**Strain along [111] under uniaxial stress needed for a given uniaxial stress in Ni3Si (Cu3Au type)**

The question here is at which strain along [111] under uniaxial stress the uniaxial stress of Ni3Si (Cu3Au type) reaches 2.9 GPa, within 0.6 GPa. It is answered with PBEsol calculations in Quantum ESPRESSO 7.5. Calculations for this entry are available only at -1.6, -0.8, +0.8 and +1.6 %.

Starting at +1.6 %, the calculation gives 5.5 GPa.

The value so far is too high, and since more stretching needs more tensile stress, the next setting to try is +0.8 %, which gives 3.0 GPa.

The target of 2.9 GPa is met at +0.8 %, where the value is 3.0 GPa, after two runs in total.